# Step by step: choosing the share of Al replaced by In for a wanted Young's modulus in AlP (zinc blende)

Suppose we need the Young's modulus of AlP (zinc blende) to be 77 GPa, to within 1 GPa. At which share of Al replaced by In does that happen? Calculations with GFN1-xTB in tblite can tell us. Keep in mind that runs can only be done at the following settings: 0, 25, 50 and 100 %.

Our first try is at 25 %, and it gives 81 GPa. Since the result is too high and a single run cannot show the direction, we try 0 % next, which gives 93 GPa. That moved away from the target. We therefore switch to the other side and try 50 %, which gives 77 GPa. Here the result matches the target of 77 GPa within the tolerance, and the search ends.